Finding the biaxial strain in the (111) plane that gives KF (rock salt) a target volume per atom

Target: a volume per atom of 20.76 Å³ for KF (rock salt), within 0.04 Å³. The biaxial strain in the (111) plane is varied in MACE-MPA-0 runs with MACE. Settings are limited to 0, +1.2, +2.4 and +3.6 %.

The search starts at 0 %, which gives 19.94 Å³. The value so far is too low. Since stretching a crystal usually gives it more volume, the next run uses +1.2 %, which gives 20.22 Å³. From the last two runs, a straight line points to about +3.5 %. Running at the nearest setting, +3.6 %, gives 20.74 Å³. The target, 20.76 Å³, is reached within tolerance, so the search ends here after three runs.